Which of 12 crystals of space group P2/m has a formation energy of -2.652 eV/atom, within 0.090 eV/atom? The formation energy was calculated for one candidate at a time with optB86b-vdW in VASP 6.6.1.

Each candidate is listed below together with its known mean atomic mass.

\begin{tabular}{lr}
\hline
candidate & mean atomic mass (u) \\
\hline
Ti2NbMoC4 & 41.58 \\
ZrTiC2 & 40.78 \\
Bi4Te4SeS & 145.74 \\
TaNbMo2 & 116.44 \\
TaWMo2 & 139.17 \\
Si3GeO8 & 23.74 \\
FeCo2Pd & 70.03 \\
ZrTiGe2 & 71.09 \\
FeCo2Pt & 92.20 \\
HfTi2MoC4 & 52.28 \\
Si2GeSnO8 & 31.29 \\
ZrTiSi2 & 48.82 \\
\hline
\end{tabular}

For crystals of space group P2/m, earlier results indicate that the formation energy is mostly higher where the mean atomic mass is higher. The choice of candidates follows this tendency.

1. The search begins with FeCo2Pd, which gives 0.072 eV/atom.
2. As the result exceeds the target, the search moves to a lower mean atomic mass. The next candidate, Si3GeO8 (23.74 u), yields -2.601 eV/atom.

This crystal meets the target within the tolerance and is the one sought.